The question is at which biaxial strain in the (001) plane the density of MnCoNiW (Fmmm) reaches 13.186 g/cm³, within 0.030 g/cm³. I answered it with LDA calculations in the unnamed code. The only settings I can do runs at are -1.5, -0.75, 0, +0.75 and +1.5 %.

I started at −1.5 % and got 13.442 g/cm³. The result so far is too high, and stretching a crystal usually lowers its density. That points to −0.75 %, and the run there gave 13.320 g/cm³.

Linearly, the last two runs point to about +0.07 %. I used 0 %, the nearest available setting, which comes out at 13.197 g/cm³. That falls inside the tolerance, and the search took three runs in total.

For reference, this is the full list of runs, in the order they were done.

| strain (%) | density (g/cm³) |
|---|---|
| −1.5 | 13.442 |
| −0.75 | 13.320 |
| 0 | 13.197 |